Searching point defects in crystals that contain arsenic for a target defect formation energy

Which of 8 point defects in crystals that contain arsenic has a defect formation energy of 2.19 eV, within 0.10 eV? Each candidate is calculated in turn. The calculations use PBE in GPAW.

Earlier calculations give the outward shift of the neighbours of each candidate. The table lists them.

| candidate | crystal structure | defect | mean outward shift of neighbours (Å) |
|---|---|---|---|
| GaAlAs2 | Pmc2_1 | Al-on-Ga antisite, cell of 32 atoms | -0.013 |
| AlGa2As3 | P3m1 | Ga-on-As antisite (next to 1 Al and 3 Ga), cell of 54 atoms | 0.018 |
| Na2LiGaAs2 | Cmce | Li-on-Na antisite (site 2 of 2), cell of 24 atoms | -0.022 |
| AlGa5As6 | C222 | As vacancy (next to 4 Ga), cell of 23 atoms | -0.098 |
| Al3As2P | Cm | Al vacancy (site 4 of 6), cell of 35 atoms | -0.104 |
| AlGaIn2As4 | Pmm2 | In-on-Al antisite, cell of 32 atoms | 0.145 |
| AlAs | wurtzite | As vacancy, cell of 35 atoms | -0.250 |
| Ga5In2As7 | Cm | In vacancy (site 2 of 2), cell of 27 atoms | -0.335 |

Earlier results cover point defects in crystals that contain arsenic. In them, a lower defect formation energy usually accompanies a larger outward shift of the neighbours. That trend guides which candidate comes next.

First candidate: the In vacancy in Ga5In2As7. The calculation gives 3.00 eV.

That is too high. The next candidate has a larger outward shift of the neighbours. It is the As vacancy in AlAs, with an outward shift of the neighbours of -0.250 Å. It gives 3.81 eV.

For the As vacancy in AlAs, the value went the wrong way. The rule of thumb failed here. The outward shift of the neighbours alone does not decide. The search continues. Because the result was too high, I looked for a larger outward shift of the neighbours and chose the Al vacancy in Al3As2P at -0.104 Å. I got 4.27 eV.

Against the rule of thumb, the Al vacancy in Al3As2P moved the value away from the target. The outward shift of the neighbours does not settle everything. The search carries on. Since the result lies above the target, I pick the Ga-on-As antisite in AlGa2As3, whose outward shift of the neighbours is larger at 0.018 Å. It gives 2.20 eV.

This is the crystal sought. The search is complete.